How I found the biaxial strain in the (001) plane for a chosen volume per atom in Mg2Cd6Se5S3 (Cm)

I searched for the biaxial strain in the (001) plane at which the volume per atom of Mg2Cd6Se5S3 (Cm) comes to 27.1 Å³, with a tolerance of 0.1 Å³, running PBE in VASP 6.6.1. My runs are limited to -2, -1, 0, +1 and +2 %, with nothing in between.

At 0 % the first calculation gives 27.6 Å³.
The result so far is too high, and stretching a crystal usually gives it more volume. That points to -2 %, and the run there gave 27.1 Å³.
That meets the target within the tolerance, after two runs.